**A target effective electron mass among crystals that contain indium**

Which of 12 crystals that contain indium reaches an effective electron mass of 0.180 mₑ, within 0.004 mₑ? We answer by computing candidates in turn with PBE+D3(BJ) in GPAW 26.7.0.

Previous calculations provide the band gap for all candidates. The table below collects them.

```
candidate	band gap (eV)
GaInS2 (R3m)	0.9
AlGa2In3Se4S2 (Cm)	0.7
Al2GaIn3Se4S2 (Cm)	1.0
AlGaIn2O6 (R3)	2.0
AlGa3In4Se4S4 (Pm)	0.8
Ga3In9TeSe6S5 (P31m)	0.6
GaIn3Se4 (P1)	0.8
AlGa9In2Se12 (P31m)	0.8
Ga5In3TeSe7 (Cm)	0.5
GaInSe2 (Pmn2_1)	0.5
AlGa9In2Se3S9 (P31m)	1.3
In6Te3Se2S (Cm)	0.6
```

In earlier results for crystals that contain indium, a larger band gap usually accompanies a larger effective electron mass. Candidates are chosen with this in mind.

1. The search begins with AlGaIn2O6. Its effective electron mass is 0.219 mₑ.
2. The result is too high. We therefore pick a crystal with a smaller band gap: AlGa9In2Se3S9, at 1.3 eV. It gives 0.181 mₑ.

The target, 0.180 mₑ, is thus met by this crystal. In total the search took two runs.